Which biaxial strain in the (001) plane brings the density of PbTiO3 (Amm2) to 7.65 g/cm³, within 0.02 g/cm³? PBE calculations in ABINIT give the answer. Runs are possible only at -2, -1, 0, +1 and +2 %.

The first run, at 0 %, gives 7.74 g/cm³. The current result is too high. This points to +1 %, because stretching a crystal usually lowers its density, and the run at +1 % gives 7.64 g/cm³. With this result inside the tolerance, the search is complete. Exactly 7.65 g/cm³ would lie at about +0.90 %, interpolated between runs.